I looked for the share of Ge replaced by Sn that brings the mean nearest-neighbour distance of SiGe3O8 (C2) to 1.73 Å, within 0.01 Å, using r2SCAN in VASP and trying one setting after another. The settings open to us are 0, 33.3, 66.7 and 100 %, and no other values can be run.

I started at 100 % and got 1.89 Å.

Since the starting run sat at the extreme end of the range and its result was already too high, the search could only move the other way. I tried 66.7 % next and got 1.73 Å. Since this lies within the tolerance, the search was complete after two runs.